Candidates are drawn from 11 crystals that contain nitrogen, and for each in turn the density is calculated with PBE in VASP. The aim is a value of 5.7 g/cm³, within 0.2 g/cm³. The known mean atomic masses of the candidates are as follows.

```
candidate	mean atomic mass (u)
TaV4CN4 (P3m1)	45
Sc4AlN5 (R-3m)	28
AlGaIn2As3N (Pm)	71
Ca6BiSbN2 (Fm-3m)	60
Ba6In5N (R-3c)	118
In4SbAs2N (Pm)	93
Y3Sc2Al6InN12 (P31m)	33
CrMoN2 (P-3m1)	44
YAlIn2N4 (I-42m)	50
Al2BN3 (P6_3mc)	18
Sc8AlGaN10 (R-3m)	30
```

Within crystals that contain nitrogen, earlier work shows that a higher density is mostly found together with a higher mean atomic mass, and candidates are chosen accordingly. The first candidate is Sc4AlN5, with a density of 4.2 g/cm³. The value lies below the target, so Ca6BiSbN2, whose mean atomic mass of 60 u is higher, is calculated next, giving 4.2 g/cm³. With the result below the target, In4SbAs2N follows, having a mean atomic mass of 93 u, which is higher. Its result is 5.7 g/cm³. As the value meets the target of 5.7 g/cm³ within the tolerance, the search ends with this crystal.